This search fixes the share of Si replaced by Sn for which Si3Ge3N8 (R-3m) reaches a lattice parameter c of 13.88 Å, give or take 0.06 Å. Calculations: PBEsol, VASP 6.6.1. We can run the calculations only at 0, 33.3, 66.7 and 100 %.

We begin with 100 %, which yields 15.16 Å.

At the extreme setting tried first, the value is too high, so only one direction is open. The next run takes 33.3 % and returns 14.35 Å.

Right direction, too short a step. The next run at 0 % gives 13.89 Å.

This meets the target of 13.88 Å, so no further runs are needed.